**Tuning the maximum instantaneous d-shell moment of Fe2B (I4/mcm) by share of B replaced by Ga**

My aim in this section is to find the share of B replaced by Ga at which Fe2B (I4/mcm) attains a maximum instantaneous d-shell moment of 1.935 μB, to within 0.005 μB. The calculations were done with PBEsol+DMFT, using w2dynamics 1.1.5 on the bands of Quantum ESPRESSO 7.5. The atomic positions and cell shapes are those obtained by an earlier relaxation with PBEsol. The DMFT results are for the paramagnetic state at 600 K. Calculations are available only at the following settings: 0, 6.25, 12.5 and 25 %.

The run at 25 %, with which I began, gives 2.025 μB. I began at one end of the range of settings, and the result there was too high. All remaining candidates lie on the opposite side, so the second run uses 6.25 %. It gives 1.958 μB. Since the last change brought the value closer but not close enough, I went further, to 0 %, where the result is 1.933 μB. That is close enough to 1.935 μB, and the search is complete.